# The band gap of crystals of four elements and selection of a candidate with the target value

A crystal with a band gap of 0.38 eV, within 0.02 eV, was searched for among 10 crystals of four elements. To this end, the band gap was computed with Quantum ESPRESSO 7.5, using rVV10, for one candidate at a time.

The formation energy of each candidate, as known from earlier calculations, is listed in the following table.

```
candidate    structure  formation energy (eV/atom)
InAuB2C2         P-3m1                        0.41
GaInBN3           Amm2                       −0.02
Sn2TeSeS2         P3m1                       −0.16
Sc2GeTe2Se2       R-3m                       −0.31
SnBiSbS4           R3m                       −0.48
Ge4TeSeS2           Pm                       −0.27
TlSbTeSe          Pmm2                       −0.14
ScGe2SbSe5        P3m1                       −0.64
InB2PN2             Cm                       −0.21
Al2B2SbN3        P-6m2                        1.97
```

For crystals of four elements, earlier results indicate that the band gap is mostly smaller when the formation energy is higher. This relation was applied in selecting the candidates.

Initially, Al2B2SbN3 was calculated, and its band gap was found to be 0.00 eV. A crystal with a lower formation energy was required, since the result was too low. For GaInBN3, with −0.02 eV/atom, the calculation yielded 0.38 eV. Agreement within the tolerance was thereby obtained, and the search among the crystals was ended after two runs.